The task is to find, among 13 crystals that contain cobalt, one whose volume per atom equals 14.44 Å³ within 0.20 Å³. Each candidate is calculated in turn with VASP 6.6.1 at the PBE level. The following table gives the mean atomic mass, already known, for every candidate.

```
candidate     structure  mean atomic mass (u)
CoAg              P-3m1                 83.40
Nd2Co12As3P4        P-6                 64.02
Mn3CoSi4             R3                 42.01
Mg3ZnCoO5          Imm2                 27.72
ZrHfCo4Si4         C2/m                 61.78
DyCoSn             Pnma                113.38
DyMn2CoGe2       P6/mmm                 79.43
DyAl8Co4         I4/mmm                 47.24
Fe2Co3Ni3          Pmmm                 58.07
AlCoAgRu          F-43m                 73.71
ErCo4Ge2       P4_2/mnm                 78.32
Co5Ru             P-3m1                 65.96
VCo2Si          Heusler                 49.22
```

For crystals that contain cobalt, a larger volume per atom has mostly been found together with a higher mean atomic mass in earlier results, and candidates are chosen on this basis.

The search is begun with Mg3ZnCoO5, for which 9.69 Å³ is obtained. Too low a value calls for a higher mean atomic mass, and Co5Ru, with 65.96 u, is calculated next, yielding 11.50 Å³. As the value lies below the target, CoAg is selected, having a higher mean atomic mass of 83.40 u. It gives 14.48 Å³. The target, 14.44 Å³, is met by this crystal, which is therefore the one sought.